Selection of a crystal by density from crystals of two elements

To identify which of 10 crystals of two elements reaches a density of 5.545 g/cm³, within 0.100 g/cm³, the candidates are calculated in turn with PBE in the unnamed code.

The table below gives the mean atomic mass, which is known beforehand for each candidate.

```
candidate           mean atomic mass (u)
MoH3 (Cmmm)                        24.74
Zn4O (Fd-3m)                       55.50
Ti3Ta5 (P4/mmm)                   131.04
AuBr6 (P6/mmm)                     96.63
Si2Se (Pn-3m)                      45.05
BaTl (rock salt)                  170.86
YZr2 (cubic Laves)                 90.45
Zn4W (P4/mmm)                      89.07
AlC (NiAs type)                    19.50
MgS (Cmmm)                         28.18
```

It is known from earlier results for crystals of two elements that the density is mostly higher when the mean atomic mass is higher. The search is directed accordingly. As the first candidate, MgS is calculated, and its density comes out as 1.913 g/cm³. This is too low, so a crystal with a higher mean atomic mass is taken next: YZr2, with 90.45 u. It gives 5.649 g/cm³. Linear estimation from the last two results gives a mean atomic mass of about 88.72 u. The nearest remaining candidate, Zn4W (89.07 u), is calculated and gives 5.593 g/cm³. This crystal is therefore the one sought, and the search is ended.